The question addressed here is which biaxial strain in the (010) plane gives Cu5AgSn2 (Pm) an in-plane stress of -2.9 GPa, with a tolerance of 0.3 GPa. The answer is obtained from PBEsol calculations in GPAW. Runs can be carried out at -2, -1, +1 and +2 % only.

A first calculation is carried out at +1 %. It gives 1.2 GPa. With the value too high, the relation that more stretching needs more tensile stress determines the side on which to continue. The run at -2 % returns -3.1 GPa. This result is within the tolerance, and the search ends after two runs. Interpolation between the calculated points places the exact value of -2.9 GPa at approximately -1.86 %.